Which of 15 crystals that contain zinc has a Debye temperature of 499.45 K, within 10.00 K? The Debye temperature is calculated with PET-OMAD-S in UPET 0.3.1, one candidate at a time. The candidates and their volumes per atom, as obtained in earlier calculations:

```
candidate              volume per atom (Å³)
Y2ZnHg (Heusler)                      23.35
ZnHg5Te6 (P31m)                       33.39
ZnHgS2 (P3m1)                         22.09
Mg5ZnSeS5 (P2)                        22.52
Li2Zn2AsP (P-4m2)                     16.05
ZnSiSb2 (P3m1)                        27.26
MgZn2Se3 (I-4m2)                      23.58
La2ZnNiSe6 (R-3)                      21.76
ZnO (rock salt)                        9.71
Zn3CdHgTe5 (Cc)                       30.40
LiZnSb (half-Heusler)                 20.79
ZnSiAs2 (I-42d)                       21.39
ZnSn2Pb3Te6 (C2/m)                    30.69
Zn3Be3Se5S (P3m1)                     19.12
Na6ZnGe2 (C2/m)                       24.76
```

Guide for the choice: in earlier results for crystals that contain zinc, the Debye temperature was mostly lower where the volume per atom was larger. The first candidate is ZnSiSb2, with a Debye temperature of 215.85 K. The value falls short of the target, so the next candidate has a smaller volume per atom. ZnO, at 9.71 Å³, gives 500.21 K. It meets the target 499.45 K, and the search ends with this crystal.